The question here is which of 14 crystals of space group Pmn2_1 has a maximum zone-centre phonon frequency without LO shift of 305.09 cm⁻¹, within 30.00 cm⁻¹. The maximum zone-centre phonon frequency without LO shift is calculated with PBEsol in the unnamed plane-wave code, for one candidate at a time.

For each of the candidates, the volume per atom has been determined in previous calculations. The values are as follows.

| candidate | volume per atom (Å³) |
|---|---|
| FeAsI | 18.725 |
| GaAlSb2 | 28.831 |
| GaAlAs2 | 22.749 |
| CoPtSiGe | 13.825 |
| ScInN2 | 14.786 |
| Ga2AsP | 21.312 |
| IrGeP | 15.693 |
| CaPbH4 | 12.371 |
| GaAlN2 | 10.916 |
| BaCaH4 | 14.470 |
| SiCN2 | 8.929 |
| Al2PN | 14.571 |
| YTaO4 | 21.702 |
| GaAlP2 | 20.293 |

Earlier results for crystals of space group Pmn2_1 show that those with a larger volume per atom mostly have a lower maximum zone-centre phonon frequency without LO shift. This guides the choice among the candidates.

A first calculation, for CoPtSiGe, gives 462.92 cm⁻¹. To bring the result down, a crystal with a larger volume per atom is chosen, namely IrGeP at 15.693 Å³, and it yields 460.55 cm⁻¹. This is too high, so a crystal with a larger volume per atom comes next: FeAsI, whose volume per atom is 18.725 Å³. It gives 287.33 cm⁻¹. This is the crystal that was sought, and the search ends here.